## Finding a crystal with a chosen band gap among crystals that contain oxygen

Out of 9 crystals that contain oxygen, the goal is one with a band gap of 2.48 eV, within 0.10 eV. Candidates are calculated one after another with PBE+D3(BJ) in CP2K 2026.2.

Earlier calculations give the following formation energies for the candidates:

```
candidate         formation energy (eV/atom)
Sb4TeSe4O (Cm)                       -0.2971
Mg4H2O5 (P-3m1)                      -2.2336
HgBiO2 (C2/m)                        -0.7366
Bi2TeO2 (I4/mmm)                     -0.9515
LiBiH4O4 (P2/m)                      -1.1691
SnO2 (P6_3mc)                        -1.3667
Mg2Zn3O5 (I-4m2)                     -1.8637
LiBiO2 (R-3m)                        -1.3548
AlGa3O6 (Cm)                         -2.1399
```

Earlier results for crystals that contain oxygen show that those with a higher formation energy mostly have a smaller band gap. That is a useful guide when choosing the next candidate.

For LiBiO2, the first one tried, the band gap is 1.13 eV. Too low. A lower formation energy should help, so Mg2Zn3O5 is next, with a formation energy of -1.8637 eV/atom, and it gives 1.34 eV. That is too low, so the next candidate should have a lower formation energy: Mg4H2O5, with -2.2336 eV/atom. It gives 4.49 eV. A straight line through the last two results puts the target at a formation energy of about -1.9976 eV/atom. Of the remaining candidates, AlGa3O6 comes nearest (-2.1399 eV/atom), and it gives 2.51 eV. So this crystal is the one, found after four runs.